Target: a density of 15.47 g/cm³, within 0.02 g/cm³, for Ta4CN3 (R-3m). Setting varied: pressure. Method: PBEsol in VASP. Only the settings 0, 2.5, 5 and 7.5 GPa can be computed.

Run one, at 0 GPa: 15.15 g/cm³. The current value is too low, and pressure raises the density. This points to 2.5 GPa as the next setting. It gives 15.26 g/cm³.

Drawing a straight line through the last two points puts the target near 7.3 GPa. At 7.5 GPa, the nearest available setting, the value is 15.48 g/cm³. This is within the tolerance, so the search ends.